Strain along [110] under uniaxial stress as a control parameter for the mean nearest-neighbour distance of WO3 (P4/ncc)

Calculations with PBEsol in VASP are used to locate the strain along [110] under uniaxial stress at which WO3 (P4/ncc) has a mean nearest-neighbour distance of 1.843 Å, within 0.001 Å. Calculations are available only at -3, -1.5, 0, +1.5 and +3 %.

The first run, at +3 %, gives 1.848 Å. It is known that stretching a crystal usually moves its atoms apart. Given a result that is too high, the search continued with +1.5 %, which gave 1.841 Å. The neighbouring settings +1.5 % and +3 % give results on either side of 1.843 Å, both outside the tolerance. No setting in the search satisfies it. The best available is +1.5 %, with 1.841 Å, while a linear estimate puts the target at about +1.9 %.